## Biaxial strain in the (001) plane as a control parameter for the density of Hg2SeS (Cm)

The aim here is to find the biaxial strain in the (001) plane at which the density of Hg2SeS (Cm) equals 7.683 g/cm³ to within 0.010 g/cm³. The calculations use PBEsol as implemented in VASP. Calculations are available only at -1.2, 0, +1.2 and +2.4 %.

A first calculation at 0 % yields 7.806 g/cm³. So far the value is too high. It is known that stretching a crystal usually lowers its density. The next run accordingly used +2.4 % and obtained 7.681 g/cm³. With this result inside the tolerance, the search is complete.